The aim is to find the pressure at which the lattice parameter b of CuRh (Cmmm) reaches 4.3179 Å, within 0.0040 Å. This is determined by calculations with PET-MAD-S 1.6 in UPET. Of all conceivable settings, runs are possible only at 0, 3, 6 and 12 GPa.

The first setting tested was 0 GPa, giving 4.3952 Å. It is known that pressure usually shortens the lattice parameters. Because the current value is too high, 3 GPa was chosen next, and it yielded 4.3753 Å. Joining the last two results by a straight line puts the target at roughly 11.7 GPa. At 12 GPa, the nearest available setting, the result was 4.3195 Å. The target of 4.3179 Å is thereby met within the tolerance, and the search was stopped.